In this exercise, the biaxial strain in the (11-20) plane is varied until the volume per atom of TiNbCrN3 (P3m1) lies within 0.02 Å³ of 9.31 Å³. The volume per atom is calculated with PBEsol in VASP. You may choose from -2, -1, 0, +1 and +2 %, and no other settings are possible.

Starting at 0 %, the result is 9.42 Å³. So far the result is too high, and it is known that stretching a crystal usually gives it more volume. The search therefore continues with −2 % and obtains 9.18 Å³.

The last two runs, joined by a straight line, point to about −0.9 %. At −1 %, the nearest setting available, the result is 9.30 Å³. The target of 9.31 Å³ is now met within the tolerance, and the search is complete.